The search covers 10 crystals that contain phosphorus, with a minimum direct gap of 1.04 eV, within 0.10 eV, as the aim. One candidate at a time is calculated with PBE in CP2K 2026.2.

Earlier calculations supply the volume per atom of the candidates, which the table below collects.

| candidate | structure | volume per atom (Å³) |
|---|---|---|
| AlIn2P3 | P3m1 | 24.6 |
| Al4AsP3 | Amm2 | 21.6 |
| Al2Ga3Sb4P | Imm2 | 28.2 |
| BaSnP2O8 | C2/m | 15.0 |
| Rb6SbPTe8 | Amm2 | 44.8 |
| Ga4As3P | P3m1 | 23.2 |
| PbSbPO6 | P312 | 13.6 |
| Ca2SbPO6 | Fm-3m | 12.4 |
| GaPb3PO7 | P6_3mc | 17.1 |
| Zr2Co2SbP | R3m | 17.3 |

For crystals that contain phosphorus, earlier results show that a larger volume per atom mostly goes with a smaller minimum direct gap, and this guides the choice.

Starting with GaPb3PO7, the result is 2.49 eV. Since the result lies above the target, the next candidate should have a larger volume per atom. The choice is Al2Ga3Sb4P (28.2 Å³), giving 0.18 eV. The last two results, joined by a straight line, point to a volume per atom of about 24.1 Å³. Of the remaining crystals, AlIn2P3, with 24.6 Å³, is closest and gives 0.99 eV. This crystal is therefore the one sought, found after three runs.